The band gap of crystals that contain indium: a screening study

PBE calculations in GPAW, done one candidate at a time, are used to find which of 11 crystals that contain indium has a band gap within 0.06 eV of 1.46 eV. Before these calculations, all structures were relaxed with a different method, PBEsol.

The table gives the known mean atomic mass of every candidate.

```
candidate     structure  mean atomic mass (u)
In2S              Pn-3m                  87.2
Ga3InP4           I-42m                  56.0
AlIn4BAs6          P3m1                  78.9
AlIn2SbAs4         P3m1                  84.8
Sc2Al3In3O12         R3                  35.4
GaIn2AsP2          Imm2                  72.7
Al5InAs3P3           P1                  47.3
ScInGeSe4         I-4m2                  78.3
Al2InSbAs2        I-4m2                  73.4
InN            wurtzite                  64.4
AlGaIn2S6            Cm                  51.9
```

The choice is guided by earlier results for crystals that contain indium, in which a higher mean atomic mass mostly goes with a smaller band gap.

1. We start with ScInGeSe4, which gives 0.00 eV.
2. The result lies below the target, so we pick AlGaIn2S6, whose mean atomic mass of 51.9 u is lower. Its result is 1.10 eV.
3. From a straight line through the two most recent results, the target corresponds to a mean atomic mass of about 43.3 u. The closest remaining crystal is Al5InAs3P3 (47.3 u), with a result of 1.48 eV.

That is within the tolerance, so the search ends with this crystal.